For CdAs2 (I4_122), the pressure was sought at which the maximum zone-centre phonon frequency without LO shift equalled 267 cm⁻¹ to within 1 cm⁻¹. The runs used PBEsol in VASP 6.6.1. The workflow allowed runs at 0, 1.5, 3 and 4.5 GPa and at no other settings.

The search began at 0 GPa, which gave 253 cm⁻¹. A value that was too low came from the first run, which had used the setting at the end of the range. The search therefore continued with 3 GPa on the only side left, and this run gave 263 cm⁻¹. From the last two runs, a linear estimate placed the target near 4.2 GPa. The nearest available setting, 4.5 GPa, gave 267 cm⁻¹. With the result within the tolerance around the target of 267 cm⁻¹, the search was complete after three runs.